We ask at which share of Ge replaced by Zr the density of Si3Ge3N8 (R-3m) reaches 5.27 g/cm³, within 0.01 g/cm³. LDA calculations in SIESTA answer this. Calculations are available only at 0, 33.3, 66.7 and 100 %.

Run one uses 0 % and gives 5.41 g/cm³. The search began at an end of the available settings. That result exceeds the target. The next candidate is 33.3 %, on the only side left. It yields 5.28 g/cm³. This value is close enough to 5.27 g/cm³. The search is complete after two runs.